Among 12 crystals of space group Imma that contain cobalt, we look for one whose net spin moment per atom is 2.192 μB, to within 0.060 μB. Each candidate is calculated in turn with PBEsol, using the unnamed code.

The table below lists the density of states near the Fermi level of each candidate, as known from earlier calculations.

\begin{tabular}{lr}
\hline
candidate & DOS within 0.2 eV of the Fermi level (states/eV per atom) \\
\hline
MnCoIr & 1.216 \\
LuCoRh & 1.067 \\
ScMnCo & 0.934 \\
LuMnCo & 0.965 \\
YMnCo & 1.036 \\
CoIrW & 1.259 \\
HfMnCo & 1.124 \\
FeCo & 0.694 \\
CoIrMo & 1.315 \\
TaCoIr & 1.263 \\
NbCoCu & 1.288 \\
TiMnCo & 1.245 \\
\hline
\end{tabular}

Earlier results for crystals of space group Imma that contain cobalt show that those with a higher density of states near the Fermi level mostly have a smaller net spin moment per atom. This guides the choice of the next candidate.

First we calculate CoIrW, which gives 0.333 μB.

Too low. Following the rule of thumb, we choose FeCo, whose density of states near the Fermi level of 0.694 states/eV per atom is lower, and find 2.165 μB.

Since the result is within the tolerance, the search has found its crystal.